### Biaxial strain in the (001) plane and the band gap of Mg5ZnO6 (C2/m)

The task is to find the biaxial strain in the (001) plane at which the band gap of Mg5ZnO6 (C2/m) reaches 3.37 eV, within 0.01 eV. PBE calculations in VASP provide the answer. We can run calculations only at -1, 0, +1 and +2 %.

A first calculation at +2 % returns 3.27 eV. Because the first run sits at an end of the range and falls short, the search continues on the one remaining side. Setting 0 % follows and yields 3.44 eV. The straight line through the two latest runs hits the target at about +0.8 %. We take +1 %, the nearest setting, and obtain 3.37 eV. That meets the target of 3.37 eV within the tolerance, and the search stops.